Among 11 crystals that contain sulfur, we look for one with an effective hole mass of 0.36 mₑ, to within 0.03 mₑ. Each candidate is calculated in turn with LDA, using GPAW 26.7.0 with local orbitals. The structures used here were not relaxed with the same method. They had been relaxed earlier with r2SCAN+rVV10. Earlier calculations give the minimum direct gap of each candidate, as listed below.

| candidate | minimum direct gap (eV) |
|---|---|
| Sn4Se3S (Pm) | 0.9 |
| BePbS2 (P-6m2) | 1.1 |
| GeBi4Te6S (P-3m1) | 0.4 |
| Sn8Te3Se4S (Pm) | 0.7 |
| GeAs4Te6S (P-3m1) | 0.4 |
| Ge4Te2SeS (Pm) | 0.3 |
| SnPS3 (R-3) | 1.6 |
| Sn4TeSe2S (Pm) | 0.8 |
| SnPbSeS (Amm2) | 0.6 |
| Ge4TeSe2S (Pm) | 0.8 |
| Pb4TeSe2S (Pm) | 0.4 |

Among crystals that contain sulfur, a larger minimum direct gap has mostly gone with a larger effective hole mass in earlier results. We use this to decide which candidate to try. First we calculate Pb4TeSe2S and obtain 0.18 mₑ. The value falls short, so we go to SnPbSeS, whose minimum direct gap of 0.6 eV is larger. We obtain 0.13 mₑ. The result for SnPbSeS moved away from the target, against the rule of thumb, so the minimum direct gap is not all that counts. We continue with the search. Since the value is too low, we pick a candidate with a larger minimum direct gap. That is Sn4Se3S, at 0.9 eV, which yields 0.36 mₑ. With this crystal the target of 0.36 mₑ is met, and the search ends after three runs.